# Finding the biaxial strain in the (10-10) plane that gives Ni3Mo2P (P6_3/mmc) a chosen mean nearest-neighbour distance

At which biaxial strain in the (10-10) plane does the mean nearest-neighbour distance of Ni3Mo2P (P6_3/mmc) reach 2.383 Å within 0.002 Å? Determined by calculations with PBEsol in Quantum ESPRESSO 7.5. Runs are possible only at -2.25, -1.5, -0.75 and 0 %.

Run 1 at −2.25 %: 2.369 Å. Current value: too low. Because stretching a crystal usually moves its atoms apart, the search moves to −0.75 % and obtains 2.396 Å. The last two runs, joined by a straight line, put the target near −1.47 %. At −1.5 %, the closest setting available: 2.383 Å. That matches 2.383 Å within tolerance, and the search stops here, after three runs.